Which of 9 crystals with the spinel structure that contain sulfur has a band gap of 1.620 eV, within 0.080 eV? The band gap is calculated for one candidate at a time with r2SCAN in GPAW. Below is the formation energy for every candidate. These values were calculated earlier.

| candidate | formation energy (eV/atom) |
|---|---|
| ZnIn2S4 | -0.853 |
| CaCo2S4 | -0.834 |
| Sc2CdS4 | -1.860 |
| CuRh2S4 | -0.580 |
| MgSc2S4 | -2.104 |
| In2CdS4 | -0.836 |
| Y2CdS4 | -1.993 |
| Co2CuS4 | -0.542 |
| Co2NiS4 | -0.566 |

Earlier data on crystals with the spinel structure that contain sulfur link the formation energy to the band gap. A higher formation energy there mostly means a smaller band gap. This directs the search.

The first run is for CuRh2S4. Its band gap is 0.000 eV. This is too low. A crystal with a lower formation energy is next: Sc2CdS4, with -1.860 eV/atom. It gives 1.369 eV. A linear estimate from the last two results gives a formation energy of about -2.095 eV/atom. The closest remaining candidate is MgSc2S4, at -2.104 eV/atom. The result is 2.014 eV. A straight line through the last two results puts the target at a formation energy of about -1.955 eV/atom. Of the candidates left, Y2CdS4 comes nearest, with -1.993 eV/atom. It gives 1.577 eV. The crystal meets the target. No further candidates are needed.